# Picking one of the crystals that contain lutetium by its effective hole mass

Here is our question. Which of 11 crystals that contain lutetium has an effective hole mass of 0.45 mₑ, within 0.10 mₑ? We calculate the effective hole mass for one candidate at a time, using PBE in the unnamed plane-wave code. We already know the band gap for every candidate from earlier calculations. Here they are.

```
candidate   structure  band gap (eV)
LuScTa2O8          C2           3.85
Lu2Si3N4O3    P-42_1m           2.61
LuScSi2O7          C2           4.64
LuSc2AlO6          R3           4.40
LuTaO4             P1           3.22
RbKLu2S4         C2/m           2.34
LuAl2GaO6          R3           3.93
LuYSe2F2         R-3m           1.80
LaLuY2O6         P3m1           3.93
RbLuTi2O6        Amm2           2.53
LuYO3            R-3c           3.13
```

Here is a useful pattern from earlier results. Among crystals that contain lutetium, the effective hole mass is mostly larger when the band gap is larger. This guides the search.

Let us begin with LuYO3. Its effective hole mass is 0.85 mₑ.

The result is above what we want. We turn to Lu2Si3N4O3, which has a smaller band gap of 2.61 eV. Its calculation gives 1.57 mₑ.

With Lu2Si3N4O3, we got further from the target. The rule of thumb did not work here. Other things besides the band gap matter. The search goes on. Because the last value is too high, the next candidate should have a smaller band gap. LuYSe2F2, at 1.80 eV, is chosen and yields 0.42 mₑ.

Here we have found the crystal we were looking for. No more candidates need checking.